The mean nearest-neighbour distance of ZrHfN2 (C2/m) as a function of strain along [010] under uniaxial stress

For ZrHfN2 (C2/m) I wanted the strain along [010] under uniaxial stress at which the mean nearest-neighbour distance reaches 2.2594 Å, within 0.0010 Å. I searched for it with CHGNet 0.3.0 calculations in the chgnet package. Runs can be done at -3.6, -2.4, -1.2 and 0 % and at no other setting.

At 0 %, the first run gave 2.2673 Å.

The value so far is too high. Since stretching a crystal usually moves its atoms apart, I moved to -2.4 %, which gave 2.2504 Å.

The last two runs put the target at about -1.1 % on a straight line. At -1.2 %, the nearest available setting, I got 2.2590 Å.

Since this lies within the tolerance, no further runs were needed. The search took three runs in total.